Which of 10 crystals of space group C2/m that contain tellurium has a mean nearest-neighbour distance of 2.925 Å, within 0.010 Å? We answer this by calculating candidates one by one with LDA in CP2K. The mean atomic mass of each candidate is already known and is listed below.

| candidate | mean atomic mass (u) |
|---|---|
| MnAsTe3 | 103 |
| MnSbTe3 | 112 |
| Bi2TeSe2 | 141 |
| InTe | 121 |
| BiAsTe3 | 133 |
| MnPTe3 | 94 |
| Ga2Sb2Te3Se3 | 100 |
| InSbTe2Se | 114 |
| MnBiTe3 | 129 |
| AgInTe2 | 119 |

The choice is guided by a trend seen in earlier results for crystals of space group C2/m that contain tellurium: a higher mean atomic mass mostly comes with a larger mean nearest-neighbour distance.

The search opens with MnSbTe3, whose mean nearest-neighbour distance is 2.705 Å. The result is too low. Following the rule of thumb, we pick BiAsTe3, which has a higher mean atomic mass of 133 u, and obtain 2.907 Å. Being below the target, this points to a higher mean atomic mass, so we try Bi2TeSe2 at 141 u. It yields 2.918 Å. This is the crystal that was sought, so the search ends here.